# Locating the biaxial strain in the (0001) plane at which SiO2 (P3_221) attains a given strain normal to the plane

The biaxial strain in the (0001) plane at which the strain normal to the plane of SiO2 (P3_221) attains -0.32 %, within 0.03 %, was located by means of PBE calculations in VASP. Runs are available at -2.4, -1.2, +1.2 and +2.4 % and at no other settings.

At -2.4 %, the initial run gave a value of 0.48 %. The next setting, +1.2 %, was selected on physical grounds: the value so far was too high, and a crystal that is stretched in a plane usually gets thinner across it. This run gave -0.26 %. The change was in the correct direction but insufficient, and we therefore proceeded to +2.4 %, which yielded -0.34 %. With this value inside the tolerance, the search was concluded. By interpolation, the precise value of -0.32 % corresponds to about +2.10 %.